## Shear strain between [010] and [100] as a control of the minimum optical phonon frequency in SiGeO4 (Cmmm)

This section locates, by PBE calculations in VASP, the shear strain between [010] and [100] for which the minimum optical phonon frequency of SiGeO4 (Cmmm) equals 186.2 cm⁻¹ within 0.4 cm⁻¹. Calculations are available only at 0, +1.5, +3 and +4.5 %.

The first run, at 0 %, gives 184.9 cm⁻¹.

Because the first run, at the end of the range, produced a value below the target, the search continued on the only side left. The run at +1.5 % gave 186.0 cm⁻¹. With this, the search for 186.2 cm⁻¹ is complete after two runs.